Among 15 crystals that contain palladium, a crystal with a maximum zone-centre phonon frequency without LO shift of 429 cm⁻¹, within 10 cm⁻¹, is sought. Candidates are calculated one after the other with PBEsol in SIESTA 5.4.2. The following table lists the mean nearest-neighbour distance of the candidates, taken from earlier calculations.

| candidate | mean nearest-neighbour distance (Å) |
|---|---|
| LiPd (WC type) | 2.606 |
| AuPdSn8 (C222) | 2.813 |
| Cs2PdI6 (Fm-3m) | 2.970 |
| LiPd (CsCl type) | 2.544 |
| NiPdSi2 (Pmn2_1) | 2.335 |
| PdO (P4_2/mmc) | 2.024 |
| InCuPd2 (I4/mmm) | 2.729 |
| FeCoNiPd (Pmmm) | 2.526 |
| NiPdSi (half-Heusler) | 2.372 |
| Li2PdSe2 (Immm) | 2.487 |
| FePd (CsCl type) | 2.602 |
| CoPdSi (half-Heusler) | 2.359 |
| MnNiPdPt (Pmmm) | 2.635 |
| Mg4Pd (Ccce) | 2.647 |
| NiPd (CsCl type) | 2.541 |

Among crystals that contain palladium, a larger mean nearest-neighbour distance has mostly been found together with a lower maximum zone-centre phonon frequency without LO shift in earlier results. The choice of the next candidate is guided by this.

A first calculation was made for PdO, giving 602 cm⁻¹. The last result lies above the target, which points to a crystal with a larger mean nearest-neighbour distance. NiPdSi2, at 2.335 Å, produces 435 cm⁻¹. This is the crystal that was looked for, and no further candidates are examined. In total, two runs were required.